The question here is what share of Cu replaced by Ag brings the lattice parameter c of GaCu6Sn (P-6m2) to 4.8425 Å, within 0.0300 Å. Runs with PET-OMat-S in UPET 0.3.1 are used to find it. Calculations exist at 0, 33.3, 66.7, 83.3 and 100 %. Settings in between were not run.

The first setting tried is 66.7 %, and the result is 4.6127 Å. Since the value is too low and the direction is not yet known, a second run is made at 33.3 %. The result is 4.3313 Å.

A straight line through the last two runs reaches the target at about 94 %. The nearest available setting is 100 %, which gives 4.8379 Å. This is within the tolerance, and the search ends after three runs.